### Searching crystals with the Heusler structure that contain molybdenum for a wanted phonon-limited resistivity at 300 K

The goal is a phonon-limited resistivity at 300 K of 5 μΩ cm, within 1 μΩ cm. There are 8 crystals with the Heusler structure that contain molybdenum to choose from, and each is calculated with r2SCAN in the unnamed code only when needed.

The table below lists the Fermi velocity of every candidate, taken from earlier calculations.

| candidate | mean Fermi velocity (×10⁵ m/s) |
|---|---|
| Ti2CuMo | 3.7 |
| TiTaMo2 | 5.0 |
| TaW2Mo | 8.1 |
| Ti2NiMo | 3.5 |
| TaWMo2 | 7.5 |
| Ti2RuMo | 4.9 |
| ZrNbMo2 | 5.4 |
| Ti2AlMo | 3.3 |

For crystals with the Heusler structure that contain molybdenum, the Fermi velocity and the phonon-limited resistivity at 300 K mostly move in opposite directions in earlier results, with a higher Fermi velocity going with a lower phonon-limited resistivity at 300 K. The choice below follows this. First, TiTaMo2 is calculated, giving 14 μΩ cm. Since the result is too high, we pick a crystal with a higher Fermi velocity, namely TaWMo2 (7.5 ×10⁵ m/s), and get 5 μΩ cm. So TaWMo2 is the answer, with 5 μΩ cm, found after two runs.